To determine at which biaxial strain in the (111) plane the band gap of CuI (zinc blende) comes to 1.550 eV (within 0.003 eV), we performed a series of rSCAN calculations with GPAW. Structural relaxation preceded these calculations and was done with PBE. Runs can be carried out only at -2, -1, 0, +1 and +2 %, with no intermediate settings.

The first run, at −1 %, gives 1.541 eV. This falls below the target, so a second run at 0 % was needed to see which way to proceed, and it gives 1.517 eV. The last step went in the wrong direction, so the next run was made on the other side, at −2 %, giving 1.556 eV. No available setting reproduces 1.550 eV within the tolerance. The results for the neighbouring settings −2 % and −1 % enclose the target, and the one for −2 %, 1.556 eV, comes closest. Interpolating linearly between them places the target at about −1.6 %.

Each of the runs mentioned above appears in the table below, which preserves the order of execution.

```
strain (%)	band gap (eV)
-1	1.541
0	1.517
-2	1.556
```